IrMoO6 (P4/mmm): lattice parameter c against pressure

The lattice parameter c of IrMoO6 (P4/mmm) should come to 7.538 Å, within 0.010 Å. Runs with PBE in CP2K search for the pressure that gives it. Settings are limited to 0, 5, 10 and 20 GPa.

Starting at 0 GPa gives 7.589 Å. The value so far is too high. Since pressure usually shortens the lattice parameters, the next run uses 10 GPa, which gives 7.483 Å. The linear estimate from the last two runs is about 4.8 GPa, so the next run is at 5 GPa, the nearest setting: 7.533 Å. That is close enough to the target of 7.538 Å, and the search stops after three runs.

For reference, here are all runs described above, in the order they were made:

| pressure (GPa) | c (Å) |
|---|---|
| 0 | 7.589 |
| 10 | 7.483 |
| 5 | 7.533 |